# Selecting from crystals that contain chlorine by band gap

Among 10 crystals that contain chlorine, we seek one with a band gap of 3.774 eV (within 0.200 eV). Candidates are calculated singly, with LDA in FLEUR, until one meets this. The calculations use structures that had previously been relaxed with PBEsol.

The mean atomic mass is already known for every candidate and is listed in the table below.

| candidate | mean atomic mass (u) |
|---|---|
| CaCl2 (Pnnm) | 37.0 |
| BaCl2 (Pnma) | 69.4 |
| Li6IBrCl4 (Cmmm) | 32.5 |
| Cs2NaAlCl6 (Fm-3m) | 52.8 |
| Cs2TeCl6 (Fm-3m) | 67.3 |
| AgCl (CsCl type) | 71.7 |
| Rb2TeCl6 (Fm-3m) | 56.8 |
| BaCaCl2F2 (R3m) | 47.7 |
| K2TeCl6 (Fm-3m) | 46.5 |
| K3BaSe2Cl (P4/mmm) | 64.0 |

The choice is guided by earlier results for crystals that contain chlorine, in which those with a higher mean atomic mass mostly have a smaller band gap. We start with BaCaCl2F2. Its band gap is 5.356 eV. That is too high, so the next candidate is a crystal with a higher mean atomic mass: Rb2TeCl6, whose mean atomic mass is 56.8 u. It gives 2.393 eV. The last two results, taken on a straight line, point to a mean atomic mass of about 52.6 u. We therefore take Cs2NaAlCl6, whose mean atomic mass of 52.8 u is nearest, and obtain 3.879 eV. Since this agrees with 3.774 eV, the crystal sought has been found, after three runs.